Task: find the biaxial strain in the (0001) plane at which GeSnSeS3 (P3m1) has a density of 4.99 g/cm³ (tolerance 0.01 g/cm³). Method: PBE+D3(BJ), in GPAW. Restriction: the setting is limited to -4.5, -3, -1.5 and 0 %.

First run, at 0 %: 4.71 g/cm³. Result so far: too low. Known relation: stretching a crystal usually lowers its density. Next setting accordingly: −3 %. Value: 4.88 g/cm³. The last two runs, joined by a straight line, put the target near −4.9 %. Run at −4.5 %, the closest available: 4.99 g/cm³. The target is 4.99 g/cm³, and this result is within the tolerance. Total: three runs.